## A target band gap among crystals that contain phosphorus

We searched 11 crystals that contain phosphorus for a band gap of 0.883 eV (tolerance 0.060 eV), calculating one candidate after another with PBE in FLEUR MaX-R8.1. Relaxation of the structures had been done with PBEsol ahead of these runs. Each candidate's mean atomic mass, already known, is given below.

<table>
<tr><th>candidate</th><th>structure</th><th>mean atomic mass (u)</th></tr>
<tr><td>GaIn2AsP2</td><td>Imm2</td><td>72.7</td></tr>
<tr><td>LiMgP</td><td>half-Heusler</td><td>20.7</td></tr>
<tr><td>Al2GaP3</td><td>P3m1</td><td>36.1</td></tr>
<tr><td>Ga3In3Sb2P4</td><td>P3m1</td><td>76.8</td></tr>
<tr><td>BaPd2GeP</td><td>P4mm</td><td>90.8</td></tr>
<tr><td>Ga2AsP</td><td>P3m1</td><td>61.3</td></tr>
<tr><td>BaMgPCl</td><td>P4/nmm</td><td>57.0</td></tr>
<tr><td>Ta2AsP</td><td>P-6m2</td><td>116.9</td></tr>
<tr><td>B2SbP</td><td>P-4m2</td><td>43.6</td></tr>
<tr><td>AlInP2</td><td>P-4m2</td><td>50.9</td></tr>
<tr><td>GaB2PN2</td><td>I-4m2</td><td>25.1</td></tr>
</table>

The choice is guided by earlier results for crystals that contain phosphorus: in these, a higher mean atomic mass usually comes with a smaller band gap. The search starts with Al2GaP3, giving 1.566 eV. Above the target, hence a higher mean atomic mass: Ga2AsP, with 61.3 u, gives 0.904 eV. This meets the target of 0.883 eV, so it is the crystal in question.